The task was to find the biaxial strain in the (100) plane at which the minimum direct gap of GeO2 (rutile) reached 1.60 eV, within 0.02 eV. This was determined with PBEsol calculations in SIESTA 5.4.2. The crystal structures had been relaxed with r2SCAN beforehand. Runs were possible only at -1, 0, +1 and +2 %.

The first run, at 0 %, gave 1.41 eV.
The result fell short of the target, and a single run did not show which way to go. A second run at +1 % gave 1.26 eV.
The last two runs, joined by a straight line, indicated about -1.3 %. At -1 %, the closest available, the result was 1.60 eV.
This was within the tolerance, and the search ended after three runs.